Problem: at which biaxial strain in the (001) plane does the band gap of ZnSe (zinc blende) reach 1.345 eV, to within 0.010 eV? We answer this with PBE calculations in FLEUR MaX-R8.1. Keep in mind that the geometries come from a PBEsol relaxation carried out beforehand. Keep in mind that calculations are available only at 0, +0.75, +1.5 and +2.25 %, so the answer has to be one of these settings.

Starting at 0 %, we find 1.373 eV.

Result of the first run, at an extreme setting: too high. Settings on one side are therefore excluded, and +1.5 % is run next. It gives 1.247 eV.

The target lies between the results at 0 % and +1.5 %, so we try +0.75 %, which lies between them. It gives 1.309 eV.

Neither 0 % nor +0.75 % gives a result within the tolerance, although the target of 1.345 eV lies between them and they are adjacent settings. The closest result is the one for 0 %, namely 1.373 eV. A straight-line estimate between the two places the target at about +0.33 %.

To close, the table shows all runs in the order in which they were made.

| strain (%) | band gap (eV) |
|---|---|
| 0 | 1.373 |
| 1.5 | 1.247 |
| 0.75 | 1.309 |